# Selecting from crystals that contain oxygen a crystal of given density

There are 13 crystals that contain oxygen to choose from, and the aim is a density of 7.944 g/cm³, within 0.100 g/cm³. Each candidate's density is computed separately at the r2SCANh level in the unnamed plane-wave code.

The table below gives the mean atomic mass of each candidate, which is known in advance.

| candidate | structure | mean atomic mass (u) |
|---|---|---|
| NiO | R-3m | 37.35 |
| MgWO4 | P2/c | 45.36 |
| BaNb6O16 | Amm2 | 41.34 |
| Ga2O3 | R-3c | 37.49 |
| GdGa3O6 | R3 | 46.24 |
| SrNb6O16 | Amm2 | 39.18 |
| InBi2BrO4 | P4/mmm | 84.58 |
| Gd3GaO6 | R3 | 63.75 |
| GdGaO3 | R3c | 54.99 |
| InSb2BrO4 | P4/mmm | 62.78 |
| Nb6PbO16 | Amm2 | 44.37 |
| Sc2O3 | C2/m | 27.58 |
| Gd2O3 | R-3c | 72.50 |

Which candidate to try is decided with reference to crystals that contain oxygen, for which earlier work shows that a higher mean atomic mass is mostly accompanied by a higher density. For Nb6PbO16, the first crystal calculated, the density is 5.718 g/cm³. Being too low, the result points towards a higher mean atomic mass. The choice falls on Gd2O3 (72.50 u), which gives 7.881 g/cm³. As the value lies within the tolerance of the target, this crystal is the one sought, found after two runs.